Reaching a target density in Si3As3N (P6_3/m) by adjusting the biaxial strain in the (0001) plane

For Si3As3N (P6_3/m), the aim is a density of 3.673 g/cm³, within 0.008 g/cm³. The biaxial strain in the (0001) plane is varied, and each setting is calculated with PET-OMat-S+D3(BJ) in UPET 0.3.1. No settings other than -1.5, 0, +1.5 and +3 % can be run.

The first setting tried is 0 %. It gives 3.794 g/cm³. So far the value is too high. The relevant fact is that stretching a crystal usually lowers its density. Accordingly, +1.5 % is tried next. Its result is 3.738 g/cm³. Drawing a straight line through the two latest points places the target near +3.2 %. The run is made at +3 %, the nearest available setting, and gives 3.674 g/cm³. This lies within the tolerance of the target, and the search ends.